At what strain along [100] under uniaxial stress does the minimum optical phonon frequency of GeSnO4 (Cmmm) reach 170.0 cm⁻¹, within 0.4 cm⁻¹? To be settled by rigid-ion Morse calculations in LAMMPS. Only 0, +0.5, +1 and +1.5 % can be run, and nothing else is available.

At 0 % the result is 166.4 cm⁻¹.

A value below the target at the end of the range leaves only one direction open. The run with +0.5 % comes next and gives 169.8 cm⁻¹. That meets the target of 170.0 cm⁻¹ within tolerance. No further runs needed.